# Screening crystals that contain germanium by minimum direct gap

Among 8 crystals that contain germanium, you look for a minimum direct gap of 2.70 eV, with a tolerance of 0.10 eV. The calculations run one by one in VASP 6.6.1 with r2SCAN. Earlier calculations give the formation energy for every candidate. We collect these values in the following table.

```
candidate,formation energy (eV/atom)
TiGeO4 (P312),-2.4771
SiGeN2O (P2_1),-1.2808
Si3Ge2PbN8 (Pm),-0.4627
LiAgGeS3 (P2_1),-0.6818
SiGe (C2/m),0.0123
Ge2Se3S (C2),-0.3332
ZrSi2Ge4SnO16 (Cm),-2.2694
HfGeO4 (P6_3mc),-2.6647
```

The choice follows a trend from earlier results for crystals that contain germanium. Where the formation energy is higher, the minimum direct gap is mostly smaller.

First you compute TiGeO4 and get 4.59 eV. That is too high, so the next candidate has a higher formation energy: SiGeN2O, with -1.2808 eV/atom. It gives 4.45 eV. Too high, so you choose SiGe, whose formation energy is higher at 0.0123 eV/atom. The calculation gives 0.67 eV. From a linear estimate, the target sits at a formation energy of about -0.6821 eV/atom. LiAgGeS3, with -0.6818 eV/atom, is the nearest candidate left and gives 2.17 eV. The search ends here without a match. The results so far and the rule that guides the search place the formation energy of the wanted crystal between -1.2808 eV/atom and -0.6818 eV/atom, but none of the untried candidates lies in that range. The closest result is that of LiAgGeS3, at 2.17 eV.